**What share of Ge replaced by Si gives HfRhGe (P-62m) the formation energy we want?**

We want the share of Ge replaced by Si at which HfRhGe (P-62m) has a formation energy of -1.1048 eV/atom, to within 0.0080 eV/atom, and we find it with r2SCAN calculations in VASP. Only 0, 33.3, 66.7 and 100 % are available as settings for the runs.

To begin with, a run at 0 % gives -0.9352 eV/atom.

The opening run sat at one end of the range of settings, and its value was too high. With only one direction left to explore, we move to 66.7 %, which produces -1.0541 eV/atom.

The linear estimate from the last two runs is about 95 %. The nearest setting to that is 100 %, and the run there gives -1.1000 eV/atom.

That is within the tolerance, so the search ends here after three runs.